## Determination of the strain along [010] under uniaxial stress that yields a prescribed mean nearest-neighbour distance in HfTi2CrN4 (Cmmm)

Calculations with PET-OMat-S in UPET are used to find the strain along [010] under uniaxial stress for which HfTi2CrN4 (Cmmm) attains a mean nearest-neighbour distance of 2.120 Å, to within 0.001 Å. The settings considered here are restricted to -1, -0.5, 0, +0.5 and +1 %.

The first run, at -1 %, yields 2.112 Å.

It is known that stretching a crystal usually moves its atoms apart. With the current value too low, the calculation was therefore repeated at -0.5 %, which yielded 2.120 Å.

The target is thus reached within the tolerance, and the search was completed after two runs.